Screening crystals that contain molybdenum for a target Debye temperature

This entry records a search among 11 crystals that contain molybdenum for one with a Debye temperature of 428.63 K, within 10.00 K. Candidates are calculated one after another with MACE-MPA-0, using MACE. The mean atomic mass of each candidate is already known and is listed below.

```
candidate,structure,mean atomic mass (u)
TiTaMo2,P4mm,105.18
NbMo2Si5Ge,Cm,55.32
Mo3Si4Ge2,Fmm2,60.61
TaMoAs4,P2/m,96.10
HfTi2MoO8,C2/m,41.51
HfTiMo2N2,Pm,74.38
ZrMo2,cubic Laves,94.37
ZrTiMoN3,I4mm,46.18
NiMo2,I4/mcm,83.53
Ta2Mo2CN,I-4m2,96.64
V2Mo,cubic Laves,65.94
```

Among crystals that contain molybdenum, a higher mean atomic mass has mostly gone with a lower Debye temperature in earlier results. The search uses this to pick the next candidate.

1. Starting with ZrMo2, the result is 341.28 K.
2. Too low, so NiMo2 is chosen next for its lower mean atomic mass of 83.53 u. Its result is 265.22 K.
3. Against expectation, the value for NiMo2 is further from the target, so the mean atomic mass is only part of the picture. As the result is too low, the search moves to a lower mean atomic mass, choosing NbMo2Si5Ge (55.32 u). This gives 648.18 K.
4. A linear estimate from the last two results points to a mean atomic mass of roughly 71.49 u. The closest remaining candidate is HfTiMo2N2, at 74.38 u, which gives 424.12 K.

This is the crystal being sought, so the search ends here.